We are looking for a crystal among 12 crystals of 5 elements whose Young's modulus is 53 GPa, give or take 8 GPa. Each candidate is calculated separately with PET-OMAD-S in UPET 0.3.1.

For each candidate, the volume per atom is known from previous calculations:

```
candidate,volume per atom (Å³)
Mg2Cd2HgSe4S (Pm),26.7
HfSi2Ge2SnN8 (P1),11.7
ZrHfTi2Nb2N6 (P3m1),10.5
ZnHg3Te2SeS (Cm),28.9
Al3Ga6InSb2P12 (C2),21.5
Li2YSbTe3Se (Pm),26.3
CdCuAgGeTe4 (I-4),29.7
Cd3Pb9Te6SeS5 (Cm),28.0
NaLiSi2Ge2N6 (Cm),11.1
AlIn4SbAs3P (P1),27.5
Mg2Sn2TeSe2S (Pmmm),24.1
Ti4PdPt3Si3Sn (R3m),17.2
```

We can use a trend from earlier results here. For crystals of 5 elements, those with a larger volume per atom mostly have a lower Young's modulus.

We start with CdCuAgGeTe4, which gives 44 GPa. Too low. We pick ZnHg3Te2SeS, whose volume per atom is smaller at 28.9 Å³, and obtain 40 GPa. The result for ZnHg3Te2SeS breaks the rule of thumb, a reminder that the volume per atom is not the only factor. The search continues. Since the result is too low, the next candidate should have a smaller volume per atom. We take AlIn4SbAs3P (27.5 Å³) and get 67 GPa. A linear estimate from the last two results points to a volume per atom of roughly 28.2 Å³. The closest candidate left is Cd3Pb9Te6SeS5, at 28.0 Å³, which gives 54 GPa. With this result, the crystal we were after has been found.